Search among crystals with the antifluorite structure for a target minimum optical phonon frequency

Here, 10 crystals with the antifluorite structure are candidates, and the task is to find one whose minimum optical phonon frequency is 127 cm⁻¹, within 5 cm⁻¹. Minimum optical phonon frequency is calculated for each in turn with LDA in VASP.

Values of the mean nearest-neighbour distance from earlier calculations are collected below for all candidates.

| candidate | mean nearest-neighbour distance (Å) |
|---|---|
| K2Se | 3.233 |
| Zn2Si | 2.495 |
| Ga2Au | 2.610 |
| K2S | 3.118 |
| V2Co | 2.349 |
| Hg2Sn | 2.950 |
| In2Au | 2.802 |
| Cd2Si | 2.730 |
| Mg2Si | 2.714 |
| K2O | 2.684 |

Earlier results for crystals with the antifluorite structure show that those with a larger mean nearest-neighbour distance mostly have a lower minimum optical phonon frequency, and this guides the choice.

1. The search begins with Ga2Au, which gives 149 cm⁻¹.
2. Too high. Next comes Mg2Si, whose mean nearest-neighbour distance is larger at 2.714 Å, and it gives 263 cm⁻¹.
3. With Mg2Si, the result moved away from the target, against expectation from mean nearest-neighbour distance. Other factors play a part, and the search goes on. Since the result is too high, K2Se is chosen for its larger mean nearest-neighbour distance (3.233 Å). It gives 127 cm⁻¹.

The search is complete, since this crystal's result is within the tolerance.